**Selecting a candidate by mean nearest-neighbour distance from crystals of two elements**

Question: which of 14 crystals of two elements has a mean nearest-neighbour distance of 2.680 Å, within 0.060 Å? The mean nearest-neighbour distance is calculated for one candidate at a time with PET-MAD-S 1.6 in UPET.

Already available for all candidates is the mean atomic mass, shown below.

| candidate | structure | mean atomic mass (u) |
|---|---|---|
| WO3 | Pbca | 57.96 |
| V2In | I4/mmm | 72.23 |
| Si5C7 | Pm | 18.71 |
| SrIn2 | P6_3/mmc | 105.75 |
| SnTe | rock salt | 123.16 |
| YAg | Cmcm | 98.39 |
| ZrAg | CsCl type | 99.55 |
| Zr2Ti3 | Cm | 65.21 |
| SiPb3 | P3m1 | 162.42 |
| MgN2 | I4/mmm | 17.44 |
| PbC5 | P3m1 | 44.54 |
| BaPb3 | R-3m | 189.73 |
| V2O3 | R-3m | 29.98 |
| Nb3Ir | Pm-3n | 117.73 |

Guided by earlier results for crystals of two elements, where a higher mean atomic mass mostly came with a larger mean nearest-neighbour distance, the search picks candidates accordingly. Starting with BaPb3 gives a mean nearest-neighbour distance of 3.384 Å. Next, SnTe, picked for its lower mean atomic mass of 123.16 u because the last value was too high. It returns 3.193 Å. The value is above target. A lower mean atomic mass should help, so V2In (mean atomic mass 72.23 u) was run next and gives 2.642 Å. That matches the target of 2.680 Å, and the search ends after three runs.